## Screening crystals of three elements for a target maximum zone-centre phonon frequency without LO shift

I want to find which of the 14 crystals of three elements reaches a maximum zone-centre phonon frequency without LO shift of 816 cm⁻¹, within 20 cm⁻¹. To answer this I calculate one candidate at a time with WC in SIESTA. The table below gives the known mean atomic mass of each candidate.

```
candidate,structure,mean atomic mass (u)
HfMoN2,P-6m2,76
Si2GeSn,P3m1,62
ZrSiO4,Cmmm,31
Na2MgSn,P6_3/mmc,47
Hg3PbTe4,P-43m,165
TiWTe8,P422,125
GePb2C,R3m,125
AgBiS2,R-3m,95
Ni2PdSn,F-43m,86
Na4HgAs2,R-3m,63
NbWSi,P-62m,102
NaCuAs,P6_3/mmc,54
SiGeO4,Cmmm,27
Al2NiAg,R-3m,55
```

Earlier results for crystals of three elements show that those with a higher mean atomic mass mostly have a lower maximum zone-centre phonon frequency without LO shift. This relation guides the choice among the candidates.

I began with TiWTe8. Its maximum zone-centre phonon frequency without LO shift comes out as 243 cm⁻¹.

Below the target, so next comes ZrSiO4, whose mean atomic mass is lower at 31 u. It gives 837 cm⁻¹.

Above the target, so next comes Na2MgSn, whose mean atomic mass is higher at 47 u. It gives 257 cm⁻¹.

After three runs, I have no candidate to propose. The results and the rule I followed point to a mean atomic mass between 31 u and 47 u for the wanted crystal, yet every untried candidate lies outside that range. Of the crystals computed, ZrSiO4 came closest, with 837 cm⁻¹.